## On the pressure required for a prescribed density of Li2TaSbO6 (P4/m)

The target is a density of 6.146 g/cm³ for Li2TaSbO6 (P4/m), within 0.020 g/cm³. The corresponding pressure is located by a sequence of PBE calculations in Quantum ESPRESSO. Calculations can be carried out only at 0, 3, 6 and 12 GPa.

The search begins at 12 GPa, where the value is 6.348 g/cm³. The current value is too high. It is known that pressure raises the density. The search therefore moves to 3 GPa, which yields 6.043 g/cm³. Linear estimation from the last two results places the target near 6.0 GPa. The closest setting available is 6 GPa, where the value is 6.150 g/cm³. Since this is within the tolerance, the search terminates here, having required three runs.

For reference, the runs described above are tabulated below in the sequence in which they were carried out.

| pressure (GPa) | density (g/cm³) |
|---|---|
| 12 | 6.348 |
| 3 | 6.043 |
| 6 | 6.150 |